The aim is to identify which of 16 crystals that contain titanium has a formation energy of −0.893 eV/atom, within 0.100 eV/atom. The formation energy is calculated for one candidate at a time, using PBEsol in GPAW.

For all candidates, the mean nearest-neighbour distance has already been calculated. The values are collected below.

| candidate | mean nearest-neighbour distance (Å) |
|---|---|
| Zr2HfTiO8 (C222) | 2.0051 |
| TiMo3 (Pm-3n) | 2.5675 |
| TiO2 (P3_221) | 1.8096 |
| HfTiSi2O8 (P3) | 1.6733 |
| HfTiGe2O8 (I-4) | 1.8394 |
| TiVC (P3m1) | 2.0477 |
| ZrTiPb2Se6 (Cm) | 2.5369 |
| CaSc2TiO6 (Imm2) | 1.9617 |
| Sc2Ti2S7 (C2/m) | 2.3338 |
| ZrTiIrMo (F-43m) | 2.7532 |
| Ti2AgPt (P4/mmm) | 2.7551 |
| Ti2SnPbO6 (P4/mmm) | 2.1155 |
| HfTi3Si4 (Pm) | 2.4956 |
| ZrTiMo4N6 (P-3m1) | 2.1547 |
| TiGe2SnO6 (P4/mmm) | 2.0857 |
| Hf3TiN2 (Amm2) | 2.1520 |

In earlier results for crystals that contain titanium, those with a larger mean nearest-neighbour distance have mostly shown a higher formation energy. The search makes use of this relation when selecting candidates.

1. HfTiSi2O8 is taken as the first candidate. The calculated formation energy is −2.926 eV/atom.
2. This is too low, so a crystal with a larger mean nearest-neighbour distance is chosen next: Sc2Ti2S7, with a mean nearest-neighbour distance of 2.3338 Å. It gives −1.460 eV/atom.
3. A straight line through the last two results places the target at a mean nearest-neighbour distance of about 2.5893 Å. Of the remaining candidates, TiMo3 comes closest, at 2.5675 Å, and gives 0.001 eV/atom.
4. A linear estimate from the two most recent results puts the target near a mean nearest-neighbour distance of 2.4245 Å. The nearest remaining candidate is HfTi3Si4 (2.4956 Å), which yields −0.844 eV/atom.

The value agrees with the target of −0.893 eV/atom within the tolerance, so this crystal is the one being looked for.